**Screening crystals that contain aluminium for a chosen effective hole mass**

The task is to find which of 13 crystals that contain aluminium has an effective hole mass of 2.918 mₑ, within 0.100 mₑ. The effective hole mass is calculated one candidate at a time with mBJ in VASP. Before these calculations, the structures were relaxed with PBEsol, which is a different method from the one used for the values here.

The table below lists the minimum direct gap for each candidate, as known from earlier calculations.

| candidate | structure | minimum direct gap (eV) |
|---|---|---|
| GaAl3As4 | P3m1 | 1.89 |
| Al3Ga4As7 | C2 | 2.04 |
| Al2GaSb2P | P3m1 | 0.80 |
| LuAlO3 | P-3m1 | 4.93 |
| Al3Ga2InN6 | Cm | 3.57 |
| AlGa3AsP3 | R3m | 2.34 |
| AlGaIn2Te6 | P1 | 1.15 |
| Al4As3P | Amm2 | 2.15 |
| AlIn2As3 | Cm | 1.23 |
| Al3InCd2Se8 | C2 | 2.67 |
| ScAl2InO6 | R3 | 5.50 |
| Al2Ga2InN5 | R3m | 1.90 |
| Al2GaF9 | P4/mmm | 9.54 |

A helpful pattern from earlier work on crystals that contain aluminium is that those with a larger minimum direct gap mostly have a larger effective hole mass. We can use that to decide which candidate to try.

I started with Al3Ga2InN6, which gives 0.734 mₑ.

The result is below the target. I therefore moved to a crystal with a larger minimum direct gap, namely ScAl2InO6 (5.50 eV), which gives 2.946 mₑ.

This is close enough to the target of 2.918 mₑ, so the search ends here, after two runs.